Goal: find the biaxial strain in the (001) plane at which the band gap of B2SbAs (P-4m2) reaches 1.93 eV, within 0.01 eV. Calculations with PBE0 in PySCF are used to answer this. For the structures, a prior PBEsol relaxation was used. Available settings for the runs: -2.25, -1.5, -0.75 and 0 %, and no others.

Starting point 0 % yields 2.13 eV.

With the starting run at the edge of the range and its value too high, all remaining candidates lie on one side. Result for −1.5 %: 1.93 eV. That is within tolerance, so the search stops here.